# The density of TaZn2 (Cmmm) as a function of strain along [001] under uniaxial stress

At what strain along [001] under uniaxial stress would the density of TaZn2 (Cmmm) reach 11.10 g/cm³, within 0.01 g/cm³? Calculations with PET-OMat-S in UPET were used to find out. Only a fixed set of settings was available for the simulations: -1.6, -0.8, 0, +0.8 and +1.6 %.

The initial run was made at +0.8 % and gave 10.99 g/cm³. The value so far was too low. Since stretching a crystal usually lowers its density, the next run used 0 %, which gave 11.03 g/cm³. A linear estimate from the last two runs put the target near -1.40 %, so the run was made at -1.6 %, the closest setting available. It gave 11.10 g/cm³. That was close enough to 11.10 g/cm³, and the search ended after three runs.